The question addressed is at which biaxial strain in the (0001) plane the minimum direct gap of BaTiO3 (R3m) comes to 4.55 eV, within 0.05 eV. It is answered with G0W0@PBE calculations in VASP 6.6.1. The geometries used here were obtained from an earlier relaxation with PBEsol. No settings other than -3, -1.5, 0, +1.5 and +3 % can be used for runs.

A first run is made at -3 % and gives 3.61 eV. 0 % was chosen next and gave 4.21 eV. It was selected because the first run, made at an extreme setting, gave a value that was too low, which leaves only the settings on one side. A linear estimate from the last two runs places the target at about +1.7 %. The run is made at +1.5 %, the nearest available setting, and gives 4.39 eV. The last two runs, joined by a straight line, point to about +2.8 %. The nearest setting that can be used is +3 %, where 4.56 eV is found. The tolerance is met, and the search is concluded after four runs.